**Solution: the biaxial strain in the (001) plane needed for a given mean nearest-neighbour distance of PtRhO4 (Pmmm)**

At which biaxial strain in the (001) plane does the mean nearest-neighbour distance of PtRhO4 (Pmmm) reach 2.0148 Å, within 0.0020 Å? Calculations with SevenNet-0 in SevenNet answer this. The available settings are -2.4, -1.2, 0, +1.2 and +2.4 %, and no other values can be run.

At 0 %, the first calculation gives 1.9987 Å. It is known that stretching a crystal usually moves its atoms apart. Since the value so far is too low, this points the search toward +2.4 %, and that setting gives 2.0140 Å. That result is close enough to 2.0148 Å, and the search stops after two runs.